The task is to find the strain along [0001] under uniaxial stress that brings the volume per atom of Cd4Hg2Te5S (P3m1) to 34.88 Å³, within 0.03 Å³. Each run is a calculation with PBE in VASP. Runs are possible only at the settings -2, -1, 0, +1 and +2 %.

We begin at 0 %. The result is 34.75 Å³.

We have a value that is too low. It is known that stretching a crystal usually gives it more volume. That points the search toward +1 %. With +1 % we obtain 34.90 Å³.

This is within the tolerance. The search ends here.